Task: among 17 crystals with the Heusler structure, find one whose minimum optical phonon frequency is 128 cm⁻¹, within 3 cm⁻¹. Candidates are computed one after another. We use PBEsol in VASP.

Each candidate's mean nearest-neighbour distance was calculated before. The values are listed here.

| candidate | mean nearest-neighbour distance (Å) |
|---|---|
| Li2AlIn | 2.7954 |
| VAlCo2 | 2.4611 |
| Ga2IrRu | 2.5990 |
| Al2NiCu | 2.5150 |
| LiAlAg2 | 2.7010 |
| LuPd2Sb | 2.8785 |
| CuAg2Sn | 2.8059 |
| NiAg2Sn | 2.7671 |
| AlRu2Mo | 2.6221 |
| ZrCdAg2 | 2.8827 |
| HfAlCu2 | 2.6561 |
| LaZnHg2 | 3.1102 |
| InNi2Sb | 2.7291 |
| Ni2AuSn | 2.6434 |
| MnAlPd2 | 2.6380 |
| TiTaCu2 | 2.6478 |
| ScZn2Au | 2.7369 |

We limit the rule to crystals with the Heusler structure. For these, earlier results show that a larger mean nearest-neighbour distance mostly means a lower minimum optical phonon frequency. The next candidate is chosen accordingly. The search begins with ZrCdAg2. It gives 112 cm⁻¹. The value falls short of the target. We pick a smaller mean nearest-neighbour distance. CuAg2Sn has 2.8059 Å and yields 96 cm⁻¹. CuAg2Sn did not behave as expected. Its value moved away from the target. The mean nearest-neighbour distance alone does not decide the result. We continue. As the value is too low, the next candidate should have a smaller mean nearest-neighbour distance. For TiTaCu2, with 2.6478 Å, the calculation gives 126 cm⁻¹. That is the crystal we wanted. The search took three runs.